## The volume per atom of Al2Ga3As3P2 (Cm) as a function of share of Ga replaced by In

We look for the share of Ga replaced by In that brings the volume per atom of Al2Ga3As3P2 (Cm) to 21.847 Å³, to within 0.200 Å³, calculating with PBEsol in VASP. Calculations were possible only at 0, 33.3, 66.7, 83.3 and 100 %.

Starting with 100 %, we get 24.879 Å³. With the first run at an extreme setting and its value too high, every remaining setting lies on one side of it. Of these, we take 83.3 % next, and it gives 24.328 Å³. The straight line through the last two points meets the target at roughly 8 %. At 0 %, the closest available setting, the result is 21.734 Å³. Since the result now agrees with the target within the tolerance, no further runs are needed.